This section looks for the biaxial strain in the (001) plane at which the density of Ti3NbO8 (C2/m) comes to 4.58 g/cm³ (to within 0.01 g/cm³). The calculations use PET-OMat-S in UPET 0.3.1. Only the settings -2.4, -1.2, 0, +1.2 and +2.4 % are available for calculation.

The first run, at 0 %, gives 4.53 g/cm³. The value so far is too low. Since stretching a crystal usually lowers its density, the next setting to try is -1.2 %, which gives 4.58 g/cm³. That meets the target: at -1.2 % the result is 4.58 g/cm³, found after two runs.